## Matching a required mean nearest-neighbour distance within a set of crystals of two elements

Using MACE-MPA-0 in MACE, calculate the mean nearest-neighbour distance of 11 crystals of two elements one by one until one comes to 3.031 Å within 0.030 Å.

Candidates with their known mean atomic mass:

| candidate | structure | mean atomic mass (u) |
|---|---|---|
| PdSe2 | Pa-3 | 88 |
| Lu2Te3 | R-3c | 147 |
| La2Bi | I4/mmm | 162 |
| NbW | R-3m | 138 |
| HfTi3 | P6_3/mmc | 81 |
| Al5Ag | C2/m | 40 |
| ZrW6 | Fmmm | 171 |
| GdGa | R-3m | 113 |
| SiGe3 | P-4m2 | 61 |
| ZnPb | CsCl type | 136 |
| MnF2 | rutile | 31 |

For crystals of two elements, a higher mean atomic mass has mostly gone with a larger mean nearest-neighbour distance in earlier results. This guides the choice here. First candidate: HfTi3, mean nearest-neighbour distance 2.914 Å. The value is too low, so the next pick has a higher mean atomic mass. PdSe2, with 88 u, gives 2.497 Å. Against the rule of thumb, PdSe2 ends up further from the target. Evidently the mean atomic mass alone does not decide it. Continuing the search. Since the last result is too low, tried La2Bi (a higher mean atomic mass, 162 u) and got 3.369 Å. The last two results, joined by a straight line, meet the target at a mean atomic mass of about 133 u. Of the remaining crystals, ZnPb (136 u) is closest. It gives 3.164 Å. Linear estimate from the last two results: target near a mean atomic mass of 119 u. Closest remaining candidate is GdGa (113 u). Result: 3.043 Å. Match found: this is the crystal that was looked for. Search closed.